Target: a Young's modulus of 37 GPa, within 6 GPa, among 16 crystals of three elements. Candidates are run one by one with PET-OMat-S+D3(BJ) in UPET. Earlier calculations give the following mean nearest-neighbour distance for the candidates.

```
candidate          mean nearest-neighbour distance (Å)
Mg2PI (R3m)                                     2.5328
Mg6TeS5 (C2)                                    2.4604
LaInSe3 (Pnma)                                  2.7642
Mg4ZnO5 (I4/mmm)                                2.1040
CsHgSb (P6_3/mmc)                               3.2350
Mo4Te3Se5 (P3m1)                                2.5779
Ga5AsP4 (I-4)                                   2.3663
ZnCdTe2 (P3m1)                                  2.7043
TiSn2S6 (C2/m)                                  2.5023
Al2GaP3 (P3m1)                                  2.3583
NbAlO4 (I-4m2)                                  1.9338
BiSb3Se6 (R3m)                                  2.8486
Ga4Te5Se (P1)                                   2.5515
CaCdI4 (P2/m)                                   3.0402
Ga3AlAs4 (P-43m)                                2.4562
SnPbO2 (P4mm)                                   2.2547
```

Guide for crystals of three elements, from earlier results: a larger mean nearest-neighbour distance mostly comes with a lower Young's modulus.

1. First: Mg4ZnO5, with a Young's modulus of 276 GPa.
2. The result exceeds the target, so the search moves to a larger mean nearest-neighbour distance: CsHgSb (3.2350 Å) yields 32 GPa.

This is the crystal that was sought, and the search ends.